Aim: find the pressure at which YTaO4 (P-4m2) has a density of 8.169 g/cm³, within 0.020 g/cm³. Method: revTPSS, run in VASP 6.6.1. The choice is restricted to 0, 3, 6 and 12 GPa.

A first run is made at 0 GPa. It gives 8.049 g/cm³.

The value so far is too low. Since pressure raises the density, the next setting is 6 GPa, on the side this points to. It gives 8.295 g/cm³.

A straight line through the last two runs reaches the target at about 2.9 GPa. The nearest available setting, 3 GPa, gives 8.175 g/cm³.

The result is within the tolerance. The search is complete after three runs.